Finding the pressure that gives TaRu2W (Pmmm) a wanted mean nearest-neighbour distance

The question is which pressure gives TaRu2W (Pmmm) a mean nearest-neighbour distance of 2.6880 Å, to within 0.0030 Å, and it is answered by PET-OMat-S calculations in UPET 0.3.1. Calculations are available only at 0, 5, 10, 15 and 20 GPa, so the answer has to be chosen from among these settings.

We begin at 0 GPa and obtain 2.7457 Å. The result up to now is too high. It is known that pressure usually brings the atoms closer together, so the setting should be changed in that sense, and we therefore try 10 GPa, obtaining 2.7149 Å.

Drawing a straight line through the last two results, we expect the target near 18.7 GPa. We therefore run at 20 GPa, the closest available setting, and obtain 2.6886 Å. Since this lies within the tolerance of the target value, we stop here, having made three runs in total.